### Finding the biaxial strain in the (001) plane that gives SiGe (Cm) a chosen in-plane stress

My aim was to find the biaxial strain in the (001) plane for which the in-plane stress of SiGe (Cm) comes to 1.49 GPa with an accuracy of 0.30 GPa. I did this with PBE in GPAW. I could only run the calculations at -1.6, -0.8, +0.8 and +1.6 %.

I began with a run at -1.6 %, which gave -3.15 GPa. The value so far was too low. Since more stretching needs more tensile stress, I moved to -0.8 %, which gave -1.53 GPa.

From a linear estimate based on the last two runs, the target should be at about +0.69 %. I ran the closest available setting, +0.8 %, and got 1.39 GPa. Because this result is within the tolerance of the target, I did not need any further runs.